The aim here is to find the pressure at which the density of Nb3Ru4Mo (Pmmm) comes to 11.1 g/cm³, within 0.1 g/cm³. Each step is an r2SCAN calculation run in VASP. Since calculations could be done at 0, 5, 10 and 20 GPa only, the question must be answered among these values.

The search opens with a run at 0 GPa, which gives 10.4 g/cm³.

The value so far is too low. Since pressure raises the density, the next setting to try is 5 GPa, which gives 10.6 g/cm³.

The linear estimate from the last two runs is about 17.5 GPa. The nearest setting we can use is 20 GPa, giving 11.1 g/cm³.

That is close enough to 11.1 g/cm³, and the search stops after three runs.